# Finding the biaxial strain in the (0001) plane at which MgZn3O4 (P3m1) reaches a target mean nearest-neighbour distance

At which biaxial strain in the (0001) plane does the mean nearest-neighbour distance of MgZn3O4 (P3m1) reach 1.961 Å, within 0.001 Å? We answer this with PBEsol+D3 calculations in SIESTA. The available settings are -1, -0.5, 0, +0.5 and +1 %. Runs at any other setting are not possible.

Our first calculation is at 0 %. It yields 1.965 Å. So far the result is too high. Because stretching a crystal usually moves its atoms apart, the next setting is −0.5 %. It gives 1.961 Å. That is within the tolerance, so the search stops here.